We search 9 crystals that contain nitrogen for one with a band gap of 1.06 eV. A deviation of up to 0.20 eV is accepted. Each candidate is calculated in turn with PW91 in FLEUR. All structures had already been relaxed with PBEsol. This is a different method from the one used for the values. For every candidate, the mean atomic mass is known beforehand. The following table gives it.

```
candidate  structure  mean atomic mass (u)
Zr3CN            R-3                  59.9
Al2GaN3        I-4m2                  27.6
TaN          WC type                  97.5
AlN        NiAs type                  20.5
Hf2CN           Pmmn                  95.7
AlBN2           P3m1                  16.5
CrMoN2         P-3m1                  44.0
GaAl3N4         P3m1                  25.8
YGa2InN4       P-42m                  49.9
```

Earlier results for crystals that contain nitrogen help here. In them, mean atomic mass and band gap mostly move in opposite directions. The choice of candidate follows from this.

1. The first candidate is GaAl3N4. Its band gap comes out at 3.37 eV.
2. This is above the target. A higher mean atomic mass should help. Zr3CN has a mean atomic mass of 59.9 u, and its result is 0.00 eV.
3. By a straight line through the last two results, the target lies near a mean atomic mass of 49.2 u. We take YGa2InN4, whose mean atomic mass of 49.9 u is closest among those left. It gives 0.94 eV.

This value is close enough to 1.06 eV. The search is complete after three runs.